## Hunting for a particular maximum zone-centre phonon frequency without LO shift among crystals that contain tin

Among 17 crystals that contain tin, is there one whose maximum zone-centre phonon frequency without LO shift comes to 621 cm⁻¹, within 30 cm⁻¹? The maximum zone-centre phonon frequency without LO shift of each candidate is worked out in turn, using LDA in SIESTA. The table that follows sets out the mean nearest-neighbour distance for each candidate, taken from earlier calculations.

\begin{tabular}{lrr}
\hline
candidate & structure & mean nearest-neighbour distance (Å) \\
\hline
Ca3SnO & Pm-3m & 2.55 \\
CdSn3Te4 & P-43m & 2.89 \\
InAuSn & I4/mmm & 2.84 \\
SnSb & rock salt & 3.04 \\
In2NiSn & Heusler & 2.97 \\
Zn2SiSnP4 & I-4 & 2.31 \\
Sn2SbI & P-6m2 & 3.13 \\
CdSnPb & Fmmm & 3.05 \\
ZnSnO2 & P4/nmm & 2.11 \\
In3Sn2 & Fmmm & 3.22 \\
CuAuSn & I4/mmm & 2.65 \\
TiFe2Sn & Heusler & 2.57 \\
CdSnO3 & R-3 & 2.09 \\
CuAuSn2 & Pmma & 2.65 \\
SnSiO4 & P321 & 1.75 \\
Mg4SiSnO8 & F-43m & 1.87 \\
SnSeS & P3m1 & 2.65 \\
\hline
\end{tabular}

Earlier results for crystals that contain tin show that those with a larger mean nearest-neighbour distance mostly have a lower maximum zone-centre phonon frequency without LO shift, which helps to guide the choice. The search opens with SnSiO4, and the result is 1173 cm⁻¹. Too high, so we turn to a larger mean nearest-neighbour distance, choosing TiFe2Sn (2.57 Å), which gives 277 cm⁻¹. A straight line through the last two points suggests a mean nearest-neighbour distance near 2.26 Å. Of those left, Zn2SiSnP4 (2.31 Å) comes closest, and yields 469 cm⁻¹. A straight line through the last two results puts the target at a mean nearest-neighbour distance of about 2.10 Å. The nearest of the remaining candidates is ZnSnO2, at 2.11 Å, and it gives 606 cm⁻¹. That settles it: this is the crystal that meets the target of 621 cm⁻¹.